For CaC2 (I4/mmm), the biaxial strain in the (001) plane that brings the density to 2.084 g/cm³ within 0.009 g/cm³ was sought through calculations with AM05 in Quantum ESPRESSO. Results can be obtained at 0, +1.5, +3 and +4.5 %, and at no other settings.

The calculation at 0 %, the first of the series, gave 2.265 g/cm³. The result up to this point was too high. This, together with the fact that stretching a crystal usually lowers its density, led to +3 % being calculated next, and 2.144 g/cm³ was obtained. By a linear estimate, the target is reached at about +4.5 %. The run at the nearest setting, +4.5 %, yielded 2.087 g/cm³. This lies within the tolerance, and the search was ended after three runs.